### Target density of InN (rock salt): scan over biaxial strain in the (001) plane

Calculations with WC in SIESTA were run for InN (rock salt) to find the biaxial strain in the (001) plane giving a density of 8.408 g/cm³, within 0.010 g/cm³. Runs were limited to -2.4, -1.6, -0.8 and 0 %, and the answer was sought among these settings only.

The first run, at 0 %, gave 8.329 g/cm³. The result was too low, and it is known that stretching a crystal usually lowers its density. The search therefore moved to -1.6 %, which gave 8.487 g/cm³. From the last two runs, a linear estimate placed the target near -0.80 %. We used the closest available setting, -0.8 %, and obtained 8.408 g/cm³. This was within the tolerance, and the search ended there.

Each run described above appears in the table that follows, in the order in which it was carried out.

| strain (%) | density (g/cm³) |
|---|---|
| 0 | 8.329 |
| -1.6 | 8.487 |
| -0.8 | 8.408 |